We run UPET 0.3.1 with PET-OMAD-S on TiSe2 (single layer) and change the biaxial strain in its plane until the film height lands on 3.094 Å, within 0.007 Å. Here the calculations cover -2, -1, 0, +1 and +2 % and no other settings.

Our first try is at 0 %, and it comes out at 3.129 Å. That is too high, and one run doesn't tell us which way to go, so we try -1 % next, which gives 3.162 Å.

If we draw a straight line through the last two points, it reaches the target near +1.1 %. We run the closest available setting, +1 %, and get 3.096 Å. This one lands close enough to 3.094 Å, inside the tolerance, and the search ends.